The question is which of 15 crystals that contain boron has a band gap of 1.8 eV, within 0.3 eV. The band gap is calculated for one candidate at a time with HSE06@PBE in GPAW. The geometries used here come from an earlier relaxation with PBEsol.

The mean atomic mass, known beforehand for all candidates, is given in the table below.

| candidate | structure | mean atomic mass (u) |
|---|---|---|
| In5BP6 | Cm | 64.23 |
| B2O3 | P3_121 | 13.92 |
| GaB2P3 | I-4m2 | 30.71 |
| BaAlBO3F2 | P-62c | 32.64 |
| NaAgB2Se4 | I422 | 58.55 |
| AlGaB2N4 | P3m1 | 21.79 |
| B4Sb2AsP | P-42m | 49.08 |
| GaInB2N4 | P3m1 | 32.77 |
| B6SbAsP4 | C222 | 32.12 |
| Al2InBP4 | Pmm2 | 37.94 |
| RbBe2BO3F2 | R32 | 22.26 |
| Al2InBN4 | Pm | 29.45 |
| B3SbO6 | C2 | 25.02 |
| B2SbAs | R3m | 54.58 |
| BPO4 | I-4 | 17.63 |

In earlier results for crystals that contain boron, those with a higher mean atomic mass have mostly had a smaller band gap, and this guides the choice here.

1. Starting with BPO4, the calculation gives 9.4 eV.
2. That is too high, so the next candidate should have a mean atomic mass that is higher: B2SbAs, with 54.58 u. It gives 1.2 eV.
3. From a straight line through the last two points, the target should lie at a mean atomic mass of around 51.88 u. B4Sb2AsP, at 49.08 u, is the closest of those left and gives 1.3 eV.
4. Following a linear estimate based on the last two results, a mean atomic mass near 21.58 u should hit the target. Among the candidates left, AlGaB2N4 (21.79 u) is nearest and gives 4.2 eV.
5. Being too high, this calls for a candidate with a mean atomic mass that is higher. GaInB2N4, at 32.77 u, gives 1.7 eV.

Since this meets the target value 1.8 eV, the search is finished.